### Determination of the strain along [001] under uniaxial stress that yields a prescribed minimum direct gap in Sr2TiSnO6 (I4/m)

Calculations with PBEsol in VASP are used to find the strain along [001] under uniaxial stress for which Sr2TiSnO6 (I4/m) attains a minimum direct gap of 3.035 eV, to within 0.005 eV. The settings considered here are restricted to -1.6, -0.8, 0, +0.8 and +1.6 %.

Starting at 0 %, the calculation gives 3.058 eV. Since the value is too high and the direction of change is not yet known, a second calculation is carried out at +0.8 %, yielding 3.034 eV. The target is thus reached within the tolerance, and the search was completed after two runs. Exactly 3.035 eV is estimated, by interpolation between the runs, to lie at about +0.767 %.